## Choosing the biaxial strain in the (001) plane that gives CsLiSnN2 (P-4m2) a wanted volume per atom

This search concerns CsLiSnN2 (P-4m2) and its volume per atom. The target is 18.87 Å³, with a tolerance of 0.02 Å³. The setting to vary is the biaxial strain in the (001) plane, and the runs use PBEsol in VASP 6.6.1. Runs can be carried out at -0.5, 0, +0.5 and +1 % and at no other settings.

The first run is at 0 %. It gives 19.00 Å³. At this point the value is too high. The relevant fact is that stretching a crystal usually gives it more volume. This points to -0.5 % as the next setting. The run gives 18.87 Å³. That meets the target of 18.87 Å³. No further runs are needed.